At which number of layers does the band gap of WSeS (P-3m1) reach 1.14 eV, within 0.02 eV? Calculations with r2SCAN in GPAW 26.7.0 answer this. Structure relaxation was done with r2SCAN+D3(BJ) prior to the calculations listed here. Values are available at 1, 2, 3 and 4 layers. Other settings have no entries.

The search begins at 4 layers, with a result of 1.09 eV. The first result, from an end setting, was too low. Settings on one side are all that is left. We try 2 layers next. The result is 1.28 eV. The target lies between the results at 2 layers and 4 layers. So the next run is at 3 layers, between them. It gives 1.14 eV. That is within the tolerance. In total the search took three runs.